Let's find a crystal among 15 crystals that contain silicon whose density is 2.685 g/cm³, within 0.400 g/cm³. We run VASP with SCAN on one candidate at a time. For every candidate we already know the mean atomic mass, listed below.

\begin{tabular}{lr}
\hline
candidate & mean atomic mass (u) \\
\hline
Si2Ge3Sn2C (R3m) & 65 \\
HfSiO4 (F-43m) & 45 \\
Si9Sn (Cm) & 37 \\
Si5Sn7 (Pm) & 81 \\
SiGe (Pmc2\_1) & 50 \\
MoSi2 (I4/mmm) & 51 \\
SiGe2Sn (R3m) & 73 \\
PdPtSi (half-Heusler) & 110 \\
HfTaSi (P4/nmm) & 129 \\
ZrTaSi (P4/nmm) & 100 \\
Hf2CoNi2Si4 (Imm2) & 72 \\
WMoSi2Ge2 (P4mm) & 80 \\
Hf2WMoSi8 (Cmm2) & 72 \\
NbSiC2 (P6\_3mc) & 36 \\
Si2Ge3SnPbC (Pmm2) & 76 \\
\hline
\end{tabular}

We can use a trend from earlier results: among crystals that contain silicon, the mean atomic mass and the density mostly rise together. So when the density should be higher, we pick a candidate whose mean atomic mass is higher.

We start with Si2Ge3Sn2C, and its density comes out as 4.931 g/cm³. The result exceeds the target. The next choice, HfSiO4, has a lower mean atomic mass of 45 u and gives 3.318 g/cm³. A straight line through the last two results puts the target at a mean atomic mass of about 37 u. Of the crystals left, Si9Sn comes closest with 37 u, and it gives 2.907 g/cm³. That settles it: this is the crystal we were looking for, found after three runs.